Sought: the thickness of a film with (100) faces that brings the surface energy of NbAs2 (C2/m) to 1.37 J/m², within 0.02 J/m². Each run uses PBE in GPAW. Runs are restricted to 4.1, 8.2, 12.3 and 16.4 Å, and the search is confined to these settings.

The first run, at 12.3 Å, gives 1.42 J/m².

Since the result is too high and a single run says nothing about direction, 16.4 Å is tried next. The result is 1.43 J/m².

Since the last step went the wrong way, the next run is at 8.2 Å, on the opposite side. It gives 1.38 J/m².

Since the result is within the tolerance, the search ends.